Our task is to find the biaxial strain in the (001) plane for which the mean nearest-neighbour distance of GaIn3P4 (Pmm2) comes to 2.4609 Å, allowing a deviation of 0.0020 Å. The calculations are done with PET-MAD-S 1.6 in UPET. Only a fixed set of settings is available for the runs, namely -1.5, 0, +1.5 and +3 %.

To start, we try -1.5 %, which gives 2.4494 Å. The result so far is too low. Since stretching a crystal usually moves its atoms apart, the next setting should lie on the side that corrects this, so we ran +1.5 %, which gave 2.4728 Å. A straight line through the last two runs reaches the target at about 0.0 %. The nearest available setting is 0 %, which gives 2.4610 Å. This meets the target within the tolerance, and the search stops here. All together, three runs were made.